Sought among 14 crystals that contain calcium: a bulk modulus of 34.07 GPa, within 3.00 GPa. Candidates are calculated one at a time with PBEsol in VASP. Each candidate's volume per atom is already known from earlier calculations:

| candidate | structure | volume per atom (Å³) |
|---|---|---|
| CaZn2SeS2 | Imm2 | 23.2 |
| SrCa2AsN | P4/mmm | 22.6 |
| Ca6AsP2I3 | C2/m | 29.0 |
| CaY2Se4 | P2/m | 27.4 |
| CaHfZnIr | F-43m | 18.3 |
| SrCaO2 | P-6m2 | 15.1 |
| CaYPS | P4/mmm | 22.2 |
| Ca3BiN | Pm-3m | 22.8 |
| Ca3SbN | Pm-3m | 22.3 |
| CaTaNO2 | P4mm | 13.1 |
| Ca4ZnCdN4 | Cmmm | 16.3 |
| CaRu2P2 | I4/mmm | 15.7 |
| Ca2MgAsN | P4/mmm | 18.9 |
| Ca3ZnSe4 | Pm-3m | 23.9 |

Previous results for crystals that contain calcium mostly pair a larger volume per atom with a lower bulk modulus, and candidates are chosen accordingly.

First candidate: Ca4ZnCdN4, 84.97 GPa. The result is too high, which points to a larger volume per atom. The next candidate is therefore CaZn2SeS2, with a volume per atom of 23.2 Å³, and it gives 52.97 GPa. The last two results, joined linearly, point to a volume per atom of about 27.3 Å³. Of those left, CaY2Se4 is closest (27.4 Å³). Result 44.51 GPa. Above the target, so a larger volume per atom is tried next. Ca6AsP2I3, at 29.0 Å³, gives 35.72 GPa. This crystal is the one looked for, and the search ends here.